This search covers 9 films that contain molybdenum. The target is a surface energy of 2.180 J/m², within 0.060 J/m², calculated with PBE in VASP 6.6.1 for one candidate at a time. Earlier calculations give the mean nearest-neighbour distance of each candidate, listed below.

| candidate | crystal structure | film | mean nearest-neighbour distance (Å) |
|---|---|---|---|
| CdMoSnO6(11-20) | P312 | 10.7 Å | 1.9326 |
| MoB(110) | I4_1/amd | 4.4 Å | 2.0268 |
| CoMo2S4(100) | C2/m | 11.3 Å | 2.2803 |
| Nb2WMo2(010) | Fmm2 | 6.8 Å | 2.7296 |
| W2Mo(001) | Fmmm | 13.5 Å | 2.6993 |
| AgMo4(010) | Fmmm | 6.6 Å | 2.6588 |
| VNi4Mo(100) | C2/m | 4.2 Å | 2.4532 |
| VMoAs2(10-10) | P-3m1 | 5.7 Å | 2.5417 |
| TiMoC(100) | I-4m2 | 6.4 Å | 2.0368 |

Earlier results for films that contain molybdenum show that those with a larger mean nearest-neighbour distance mostly have a higher surface energy. This guides the choice of candidates.

First, VMoAs2(10-10) is calculated, giving 1.118 J/m².

The result falls short of the target, so the search turns to a larger mean nearest-neighbour distance. With Nb2WMo2(010), whose mean nearest-neighbour distance is 2.7296 Å, the value is 2.714 J/m².

Drawing a straight line through the two latest results gives a mean nearest-neighbour distance of about 2.6667 Å. AgMo4(010), with 2.6588 Å, is closest among those left and yields 2.214 J/m².

The crystal therefore meets the requirement, and the search stops after three runs.